### Pressure needed for a chosen mean nearest-neighbour distance in Ge2SeS (Pmn2_1)

Which pressure brings the mean nearest-neighbour distance of Ge2SeS (Pmn2_1) to 2.5362 Å? We accept results within 0.0010 Å. Each run is done with SIESTA at the optB88-vdW level. The list of possible settings is fixed: 0, 1.5, 3 and 4.5 GPa. Runs at other settings are not possible.

Starting point: 0 GPa. This gives 2.5606 Å. The search stands at a value that is too high. It is known that pressure usually brings the atoms closer together. Following that, the next setting is 3 GPa. It gives 2.5439 Å. A straight line through the last two points hits the target near 4.4 GPa. Running at 4.5 GPa, the closest setting, gives 2.5361 Å. That is close enough to 2.5362 Å. We stop after three runs.